Objective: a band gap of 6.0 eV ± 0.2 eV among 8 crystals that contain indium. Method: G0W0@r2SCAN in VASP 6.6.1, one candidate per run. Relaxation of the structures had been done separately with HSE06.

The mean atomic mass is already known for all candidates and is listed as follows.

| candidate | mean atomic mass (u) |
|---|---|
| AlGa4InN6 (Cmmm) | 42.1 |
| Na2InH4IO4 (P4/nmm) | 29.6 |
| Na2InH4ClO4 (P4/nmm) | 22.0 |
| Na2InH4BrO4 (P4/nmm) | 25.7 |
| ScInO3 (Pmn2_1) | 41.6 |
| AlInP2 (I-42d) | 50.9 |
| Sc3In3WO12 (R3) | 45.0 |
| AlGa4In3As8 (Pm) | 78.1 |

In earlier results for crystals that contain indium, mean atomic masses and band gaps mostly moved in opposite directions: a higher mean atomic mass, a smaller band gap. This trend guides the selection here.

First candidate: ScInO3. Calculated band gap: 3.8 eV. The result is too low. Na2InH4BrO4, with a lower mean atomic mass (25.7 u), follows and gives 6.1 eV. The search ends here with this crystal. Total: two runs.